The aim is to find the thickness of a film with (110) faces that gives Na2Se (antifluorite) a minimum direct gap of 2.843 eV, within 0.006 eV. This is worked out with a series of calculations using HSE06@PBE in GPAW 26.7.0. The crystal structures were relaxed beforehand with PBE, a different method from the one used for these values. The choice is limited to the settings that can actually be calculated, namely 4.8, 9.7, 14.5 and 19.4 Å.

A first calculation at 14.5 Å yields 2.858 eV.

It is too high so far, but one run alone cannot tell us which way to move. A second run at 19.4 Å gives 2.842 eV.

This meets the target of 2.843 eV within the tolerance, so no further runs are needed. In all, the search took two runs.